The question is which pressure gives V (bcc) a density of 6.459 g/cm³, within a tolerance of 0.020 g/cm³. Each step is a calculation with SCAN, carried out in GPAW. Because runs can only be performed at 0, 2.5, 5, 7.5 and 10 GPa, the question comes down to choosing among these settings.

At 0 GPa, the opening run comes out at 6.377 g/cm³. So far the result is too low. Physics offers a guide here: pressure raises the density. Following that hint, the next run uses 5 GPa and yields 6.533 g/cm³. Fitting a straight line to the last two points puts the target near 2.6 GPa. At 2.5 GPa, the nearest setting available, the result is 6.456 g/cm³. This is within the tolerance of the target value, so no further runs are needed.

For reference, all of these runs are collected here in the sequence in which they were made.

| pressure (GPa) | density (g/cm³) |
|---|---|
| 0 | 6.377 |
| 5 | 6.533 |
| 2.5 | 6.456 |